Finding a crystal with a target surface energy among films with (0001) faces that contain nitrogen

I ask which of 8 films with (0001) faces that contain nitrogen has a surface energy of 2.199 J/m², within 0.100 J/m², and calculate the surface energy one candidate at a time with PBEsol in Quantum ESPRESSO. From earlier calculations, I have the following values of mean nearest-neighbour distance for the candidates.

| candidate | crystal structure | film | mean nearest-neighbour distance (Å) |
|---|---|---|---|
| Ba3GaN3(0001) | P6_3/m | 5.7 Å | 2.22 |
| Sr3AlN3(0001) | P6_3/m | 10.7 Å | 2.15 |
| Ge3N4(0001) | P6_3/m | 4.6 Å | 1.79 |
| Si3N4(0001) | P6_3/m | 4.4 Å | 1.67 |
| Sn3N4(0001) | P6_3/m | 5.2 Å | 2.01 |
| Sr3CrN3(0001) | P6_3/m | 10.4 Å | 2.09 |
| Zr3CN(0001) | R-3 | 15.8 Å | 2.21 |
| Zr3N2(0001) | R-3c | 7.8 Å | 2.14 |

I guide the selection by a trend seen in earlier results for films with (0001) faces that contain nitrogen: a larger mean nearest-neighbour distance mostly comes with a lower surface energy.

For the first candidate, Ba3GaN3(0001), the calculation gives 0.366 J/m². The value lies below the target, so I select Ge3N4(0001), with a smaller mean nearest-neighbour distance of 1.79 Å. I find 2.236 J/m². The value agrees with 2.199 J/m² within the tolerance, so this crystal is the answer to the search.